## A target Drude plasma energy among crystals of space group Imm2

One of 12 crystals of space group Imm2 is to be found whose Drude plasma energy is 5.23 eV, to within 0.10 eV. PBEsol calculations in VASP 6.6.1 treat one candidate at a time. The Fermi velocity of each candidate is known from earlier calculations and listed below.

```
candidate  mean Fermi velocity (×10⁵ m/s)
FeCoPd                                2.5
HfTi3                                 2.6
VMoN2                                 4.1
NbMoN2                                5.0
InCuAg                               12.0
InAgSn                               11.0
TaNbMo2                               6.5
NbWMo2                                7.6
Ni3Pt                                 1.9
PtRu3                                 4.0
FeCoNi                                2.5
FeCoPt                                2.7
```

The choice uses a trend from earlier results for crystals of space group Imm2: where the Fermi velocity is higher, the Drude plasma energy is mostly higher.

1. For PtRu3, the first candidate, the Drude plasma energy is 6.41 eV.
2. Since the value is too high, the next candidate has a lower Fermi velocity: Ni3Pt, with 1.9 ×10⁵ m/s. Result: 5.29 eV.

This matches the target of 5.23 eV, so this crystal is the one sought. The search ends after two runs.